## Which strain along [100] under uniaxial stress gives Zn2Cd3HgS6 (Cm) the wanted band gap

The aim was to find the strain along [100] under uniaxial stress at which the band gap of Zn2Cd3HgS6 (Cm) reached 1.22 eV, within 0.01 eV. Calculations with RPBE in SIESTA were used. The geometries came from an earlier relaxation with r2SCAN. Runs were possible only at -1.2, 0, +1.2 and +2.4 %.

Run 1 was made at 0 % and gave 1.30 eV.

The value was above the target. With a single run the direction was unknown, so a second run followed at +2.4 %, giving 1.23 eV.

This was close enough to 1.22 eV to end the search. In total it took two runs.